Finding the biaxial strain in the (11-20) plane that gives CrW4 (R-3m) a set volume per atom

We want the biaxial strain in the (11-20) plane at which the volume per atom of CrW4 (R-3m) reaches 14.90 Å³, within 0.03 Å³. PBE calculations in CP2K answer this. The runs exist for -3, -2, -1 and 0 %, and for no other settings.

We begin with 0 %. This gives 15.25 Å³. Here stretching a crystal usually gives it more volume. Our result is too high, so -2 % is the sensible next step. It yields 14.89 Å³. The result is within the tolerance, so no further run is needed. The runs bracket the target. Interpolation places exactly 14.90 Å³ near -1.94 %.